The task is to find, among 15 crystals that contain oxygen, one with a minimum direct gap of 3.153 eV, to within 0.090 eV. Each candidate is calculated separately with LDA in PySCF. Before these calculations, the structures had been relaxed with another method, r2SCAN. For all candidates the mean atomic mass is known beforehand. The table below gives it.

```
candidate	structure	mean atomic mass (u)
PbTiO3	cubic perovskite	61
Al2CuAgO4	P-6m2	36
Ca2MgO3	P-3m1	25
LiO	P6_3/mmc	11
BaO	rock salt	77
AlCdNO	Pmc2_1	42
ZrSeO	half-Heusler	62
Ba2TiPbO6	Amm2	63
TaSbO5	Pmc2_1	55
SnO2	P6_222	50
HfSn3O8	Cmmm	55
Ba2HfTiO6	Amm2	60
Al2AgAuO4	P-6m2	53
BaTiO3	cubic perovskite	47
GeO2	P6_222	35
```

To choose among the candidates, we use what earlier results for crystals that contain oxygen show: a higher mean atomic mass mostly comes with a smaller minimum direct gap. We begin with Ca2MgO3. Its minimum direct gap comes out as 4.240 eV. Since the result lies above the target, we turn to a crystal with a higher mean atomic mass. This is AlCdNO, at 42 u, and it gives 1.533 eV. Joining the last two results by a straight line, the target falls at a mean atomic mass of roughly 32 u. Among those left, GeO2 with 35 u is nearest, and its result is 3.198 eV. The search ends with this crystal, after three runs.